**Transverse strain of CuAgHgGeSe4 (Ama2) as a function of strain along [100] under uniaxial stress**

We determine, with PBEsol calculations in VASP 6.6.1, the strain along [100] under uniaxial stress that brings the transverse strain of CuAgHgGeSe4 (Ama2) to −0.578 % within 0.100 %. The available settings are limited to -2.4, -1.2, +1.2 and +2.4 %.

A first calculation at +2.4 % gives −1.113 %. Given that a crystal that is stretched in one direction usually shrinks across it and that the present value is too low, the next run uses −1.2 %. Its result is 0.591 %. A linear estimate from the last two runs places the target near +1.3 %. The closest setting that can be run is +1.2 %, and it gives −0.569 %. The target value −0.578 % is reached within the tolerance, which ends the search.

The following table collects every run described above, ordered as they were carried out.

\begin{tabular}{lr}
\hline
strain (\%) & transverse strain (\%) \\
\hline
2.4 & -1.113 \\
-1.2 & 0.591 \\
1.2 & -0.569 \\
\hline
\end{tabular}